Finding the biaxial strain in the (111) plane that gives AlP (zinc blende) a chosen strain normal to the plane

The aim is to find the biaxial strain in the (111) plane that brings the strain normal to the plane of AlP (zinc blende) to 0.46 %, to within 0.08 %. Calculations use PBE in ABINIT 10.8.3. Only the settings -1.6, -0.8, +0.8 and +1.6 % are available for runs.

The first run, at −1.6 %, gives 0.85 %.

Next comes −0.8 %, chosen because a crystal that is stretched in a plane usually gets thinner across it and the value so far is too high. This run gives 0.42 %.

This lies within the tolerance of the target, so the search ends after two runs.

An interpolation between runs gives about −0.874 % for exactly 0.46 %.